**Which biaxial strain in the (010) plane gives SnO (Pmn2_1) the wanted minimum direct gap**

At which biaxial strain in the (010) plane does the minimum direct gap of SnO (Pmn2_1) reach 2.25 eV, within 0.01 eV? We answer this with r2SCAN+rVV10 calculations in VASP. Runs are possible only at -3, -2, -1 and 0 %, so the answer is limited to these settings.

The search begins at 0 %, which gives 2.33 eV. Run one was made at the edge of the available settings. Its value was too high, which leaves settings on one side only. Setting −2 % comes next and gives 2.17 eV.

A linear estimate from the last two runs puts the target near −1.0 %. We run at −1 %, the closest available setting, and obtain 2.25 eV. With this, the target is met and the search is complete.